The strain along [0001] under uniaxial stress that brings NbMoCN (P3m1) to the wanted Fermi velocity

The task is to find the strain along [0001] under uniaxial stress at which NbMoCN (P3m1) has a Fermi velocity of 3.54 ×10⁵ m/s, within 0.01 ×10⁵ m/s. I use r2SCAN calculations in VASP for it. The available runs cover 0, +0.5, +1 and +1.5 %, with nothing in between.

The first result, at +0.5 %, is 3.57 ×10⁵ m/s. Too high so far, and one point does not show which way to move. A second run at 0 % gives 3.61 ×10⁵ m/s. From the last two runs, a linear estimate gives about +0.87 %. The nearest available setting is +1 %, and there I get 3.54 ×10⁵ m/s. This lies within the tolerance, so I stop the search.